This section determines the biaxial strain in the (001) plane at which the in-plane stress of NbVO5 (Cm) equals -2.451 GPa to within 0.500 GPa, using PBEsol calculations in VASP. Runs can be performed at -1.6, -0.8, +0.8 and +1.6 % and at no other settings.

A first calculation at +1.6 % gives 5.206 GPa.

The current value is too high. It is known that more stretching needs more tensile stress. The search therefore moves to +0.8 %, which yields 2.707 GPa.

A linear estimate from the last two runs gives about -0.85 %. Since -0.8 % is the nearest available setting, it is used next, yielding -2.704 GPa.

With this result inside the tolerance, the search ends.